### Tuning the density of Ga2InP3 (R3) by pressure

At which pressure does Ga2InP3 (R3) have a density of 4.13 g/cm³, to within 0.02 g/cm³? We address this with GFN1-xTB calculations in tblite 0.8.0. Calculations could be carried out at 0, 1.5, 3 and 4.5 GPa and at no other settings.

At 0 GPa, the calculation yields 4.10 g/cm³. The value obtained so far is too low. Since pressure raises the density, the search moves to 1.5 GPa. This run gives 4.18 g/cm³. The search ends without a match. The target of 4.13 g/cm³ lies between the results for 0 GPa and 1.5 GPa. Neither result is within the tolerance. The best available setting is 0 GPa, which gives 4.10 g/cm³. Linear interpolation places the target near 0.6 GPa.